Out of 10 crystals that contain nickel, we want the one with a Sommerfeld coefficient of 1.4 mJ/(K²·mol of atoms), give or take 0.1 mJ/(K²·mol of atoms). Each candidate gets its own PBEsol+DMFT run in w2dynamics. We didn't relax the structures in this step. They'd been relaxed with r2SCAN before. The calculations assume a paramagnet at 600 K. The table below shows the quasiparticle mass enhancement for each candidate. We have these from earlier calculations.

| candidate | mass enhancement |
|---|---|
| HfNiSi2 (Pmn2_1) | 1.042 |
| ZrZnNi4 (F-43m) | 1.388 |
| Ta2Al3Ni (P6_3/mmc) | 1.066 |
| AlNi4Ge3 (Im-3m) | 1.146 |
| InNiCu2 (P4/mmm) | 1.236 |
| Al3Ni (Pmmm) | 1.099 |
| Al2Ni (I4/mcm) | 1.060 |
| Ni5AuSn6 (R-3) | 1.201 |
| HfNi2Si2 (I4/mmm) | 1.135 |
| Al3NiIrRu (P3m1) | 1.151 |

Earlier results on crystals that contain nickel tell us something. Quasiparticle mass enhancements and Sommerfeld coefficients mostly rise together there. A larger quasiparticle mass enhancement points to a larger Sommerfeld coefficient. That guides the search.

We start with Al3Ni. Its Sommerfeld coefficient comes out at 1.0 mJ/(K²·mol of atoms).

Too low. So next we want a larger quasiparticle mass enhancement. That's InNiCu2, at 1.236. It gives 1.4 mJ/(K²·mol of atoms).

That is close enough to 1.4 mJ/(K²·mol of atoms). We are done after two runs.